Which of 11 crystals of space group P3m1 that contain nitrogen has an effective electron mass of 0.14 mₑ, within 0.02 mₑ? We calculate the effective electron mass one candidate at a time with LDA in SIESTA 5.4.2. All structures used here come from a prior relaxation with PBEsol.

From earlier calculations, the minimum direct gap of each candidate is already known:

```
candidate,minimum direct gap (eV)
YScN2,1.86
YScGaN3,1.69
InAlN2,1.09
AlGaInN3,0.96
AlB3P2N2,1.16
ScAl5N6,2.95
Y2AlInN4,1.27
AlGa5N6,2.29
YAlN2,2.49
AlGaIn4N6,0.32
AlBN2,5.37
```

Earlier results for crystals of space group P3m1 that contain nitrogen show that those with a larger minimum direct gap mostly have a larger effective electron mass. We use this to guide the choice. The calculation for AlB3P2N2, our first candidate, gives an effective electron mass of 0.42 mₑ. The value is above the target. A smaller minimum direct gap is therefore sought, and AlGaIn4N6 (0.32 eV) is calculated next, giving 0.06 mₑ. Following a straight line through the last two points, we look for a minimum direct gap near 0.51 eV. That leads to AlGaInN3 (0.96 eV), with a result of 0.14 mₑ. That matches the target within the tolerance. This crystal is the one we were looking for.